# Density of states near the Fermi level target across crystals that contain cobalt

Target: density of states near the Fermi level of 1.423 states/eV per atom, tolerance 0.050 states/eV per atom, among 13 crystals that contain cobalt. Density of states near the Fermi level is computed per candidate, using PBE in FLEUR MaX-R8.1. These calculations start from structures relaxed with LDA. Mean atomic mass is already known for all candidates:

```
candidate            mean atomic mass (u)
V2Co (antifluorite)                    54
FeCoNi4Pt2 (Pmmm)                      92
NbAl6Co (C2/m)                         39
GaInCo4 (P-6m2)                        70
CoCu2 (fluorite)                       62
Co2NiSi6 (Immm)                        38
CoSi2 (fluorite)                       38
Co2IrSi6 (P-3m1)                       53
CrCo2Si (Heusler)                      49
Al2Co (Cmmm)                           38
CoRu3 (Cmmm)                           91
Co5Ni2Pt3 (P2/m)                      100
Co2Ru (Amm2)                           73
```

Guide for the selection: in earlier results for crystals that contain cobalt, mean atomic masses and densities of states near the Fermi level mostly rise together.

First candidate: CrCo2Si. Density of states near the Fermi level: 0.507 states/eV per atom. The result is below target, so CoRu3, with a higher mean atomic mass of 91 u, is next. It gives 1.413 states/eV per atom. Target met. This crystal ends the search after two runs.